Crystals of three elements and their volumes per atom: finding the one we needed

Among 11 crystals of three elements, we looked for a crystal whose volume per atom came to 10.550 Å³, to within 0.600 Å³, running MACE-MPA-0 in MACE 0.3.16 for one candidate at a time. For every candidate the mean atomic mass was on hand from the start, listed in the table below.

| candidate | structure | mean atomic mass (u) |
|---|---|---|
| TiTa3O8 | P4/mmm | 59.89 |
| Co3Ru2W | P3m1 | 93.80 |
| Ta2Nb2C3 | R3m | 83.39 |
| TaAlCo | Cmmm | 88.95 |
| CeNi4Ge | Cmmm | 74.59 |
| SrHfS3 | cubic perovskite | 72.46 |
| LiIn2Cu3 | P-3m1 | 71.20 |
| MgCu4O5 | I-4 | 35.85 |
| LiIn4Cu | I422 | 88.29 |
| Zn3BeTe4 | Cc | 89.44 |
| MnMoN2 | P6_3/mmc | 44.73 |

The choice was guided by earlier results for crystals of three elements, where those with a higher mean atomic mass mostly also had a larger volume per atom.

We started with CeNi4Ge, which gave 14.261 Å³. Since the result was above the target, we moved to a lower mean atomic mass and took TiTa3O8 (59.89 u), which gave 10.312 Å³. So this crystal was the one, and the search ended.